Which pressure brings the lattice parameter a of HfSn3O8 (P2) to a set value?

The task is to find the pressure at which HfSn3O8 (P2) has a lattice parameter a of 4.801 Å, within 0.003 Å. Calculations with PET-OMat-S in UPET 0.3.1 provide the answer. For this task, you pick your runs from 0, 3, 6 and 12 GPa and from nothing else.

The first run, at 12 GPa, gives 4.780 Å. The current value is too low. From physics we know that pressure usually shortens the lattice parameters, so 3 GPa is the sensible next choice. It yields 4.819 Å. The last two runs, joined by a straight line, suggest about 7.2 GPa. The closest available choice is 6 GPa, and it yields 4.801 Å. That meets the target within the tolerance. The search ends here, after three runs.